## Ga3As2P (I-4m2): setting the ionisation energy by adjusting the thickness of a film with (100) faces

To find the thickness of a film with (100) faces at which Ga3As2P (I-4m2) has an ionisation energy of 5.82 eV (within 0.01 eV), I did a series of PBE0@PBE runs with GPAW. These calculations start from structures relaxed earlier with r2SCAN. We can run at 4, 6, 8 and 10 Å, but not at anything in between or beyond those.

Starting at 4 Å, I obtained 6.05 eV.

The first run used a setting at one end of the range, and its result was too high. That leaves only the settings on one side, so I tried 8 Å next, which gave 5.82 eV.

This meets the target of 5.82 eV. The answer is therefore 8 Å, with 5.82 eV, found in two runs.